# Selection of a crystal from point defects in crystals that contain molybdenum for a set change in volume per atom

The aim was to find which of 15 point defects in crystals that contain molybdenum had a change in volume per atom of 4.800 %, within 0.200 %. The change in volume per atom was calculated with rVV10 in the unnamed code for one candidate at a time. The table below gives the distance to the site's neighbours of every candidate, as known from previous calculations.

\begin{tabular}{lrrr}
\hline
candidate & crystal structure & defect & mean distance to neighbours (Å) \\
\hline
Mo2TeSeS2 & P3m1 & 11.1\% I & 2.8099 \\
Ta2MoTe2Se4 & P3m1 & Cl-doped, cell of 36 atoms & 2.5081 \\
TiMoSe2S2 & P3m1 & F-doped, cell of 24 atoms & 2.2982 \\
Mo2Te3S & Cm & 16.7\% P & 2.4401 \\
ZrMo3Te8 & Pm & Br-doped, cell of 24 atoms & 2.8799 \\
WMo3Te8 & P-6m2 & Sb-doped, cell of 36 atoms & 2.7766 \\
WMoTe4 & C2/m & Sb-doped, cell of 24 atoms & 3.0176 \\
W3MoSe8 & P-6m2 & P-doped, cell of 48 atoms & 2.4320 \\
W3MoTe8 & P-6m2 & 4.17\% As & 2.5654 \\
Mo4Te5S3 & Cm & 8.33\% As & 2.5939 \\
WMo2Te4Se2 & P-6m2 & Sb-doped, cell of 36 atoms & 2.7791 \\
VMoTe3S & P3m1 & I-doped, cell of 24 atoms & 2.7405 \\
WMo3Te4S4 & P3m1 & Cl-doped, cell of 48 atoms & 2.5861 \\
WMoSe3S & Pmn2\_1 & V-doped, cell of 24 atoms & 2.4990 \\
W2Mo2TeS7 & P3m1 & Cl-doped, cell of 36 atoms & 2.5808 \\
\hline
\end{tabular}

Earlier work on point defects in crystals that contain molybdenum had shown a general tendency for a larger distance to the site's neighbours to accompany a larger change in volume per atom, and the search followed this tendency.

1. Cl-doped WMo3Te4S4 was calculated first, and its change in volume per atom was found to be 0.505 %.
2. Being too low, the result led to the choice of Sb-doped WMoTe4, a crystal with a larger distance to the site's neighbours of 3.0176 Å, which yielded 4.833 %.

This crystal matched the target of 4.800 %, and the search ended after two runs.